Our goal is a crystal with a bulk modulus of 152.81 GPa, allowing 5.00 GPa either way. There are 9 crystals that contain boron to choose from, and each calculation, done with LDA in CP2K, covers one of them. From earlier calculations we already know the formation energy of every candidate:

```
candidate        formation energy (eV/atom)
BN (wurtzite)                         -1.62
GaB2P3 (Imm2)                         -0.32
GaBP2 (R3m)                           -0.18
BN (R3m)                              -1.57
B2TeC (P3m1)                           0.85
LaB6 (Pm-3m)                          -0.54
In2BSb3 (I-4m2)                        0.27
GaB3Sb4 (P-43m)                        0.38
BAs (P-6m2)                            0.44
```

For crystals that contain boron, earlier results show the formation energy and the bulk modulus mostly moving in opposite directions, so a higher formation energy suggests a lower bulk modulus. That guides our choice.

We start with GaBP2, which gives 115.89 GPa. This is too low, so a crystal with a lower formation energy is chosen next: LaB6, with a formation energy of -0.54 eV/atom. It gives 185.26 GPa. A linear estimate from the last two results suggests a formation energy of roughly -0.37 eV/atom. We take GaB2P3, whose formation energy of -0.32 eV/atom is nearest, and get 137.12 GPa. The search ends without finding a suitable crystal. By our rule and the values computed so far, the formation energy should lie between -0.54 eV/atom and -0.32 eV/atom, yet none of the remaining candidates falls there. The closest result was for GaB2P3, which gave 137.12 GPa.